Which share of Si replaced by Sn gives Si3Ge (R3m) the wanted density

The question here is which share of Si replaced by Sn brings the density of Si3Ge (R3m) to 4.680 g/cm³, within 0.100 g/cm³. I ran PET-OMAD-S in UPET 0.3.1 to find it. The available runs cover 0, 16.7, 50, 83.3 and 100 % and nothing in between.

My first calculation is at 16.7 %. It gives 3.774 g/cm³. Since the result is too low and one point gives no direction, I add a run at 50 %. It gives 4.703 g/cm³. This result meets the target within the tolerance, and two runs were enough.